**Biaxial strain in the (0001) plane required for a target maximum zone-centre phonon frequency without LO shift in Ni (hcp)**

Calculations with revPBE in SIESTA determine the biaxial strain in the (0001) plane at which Ni (hcp) has a maximum zone-centre phonon frequency without LO shift of 296.96 cm⁻¹, to within 4.00 cm⁻¹. The available settings are limited to -1.5, 0, +1.5 and +3 %.

First run, at +1.5 %: 289.38 cm⁻¹.

Since the value is too low and a single run gives no direction, the next run is at +3 %. Result: 307.58 cm⁻¹. No setting meets the tolerance. The target 296.96 cm⁻¹ lies between the results of the neighbouring settings +1.5 % and +3 %, but neither is close enough. The closest is +1.5 %, at 289.38 cm⁻¹. Linear interpolation between the two reaches the target at about +2.1 %.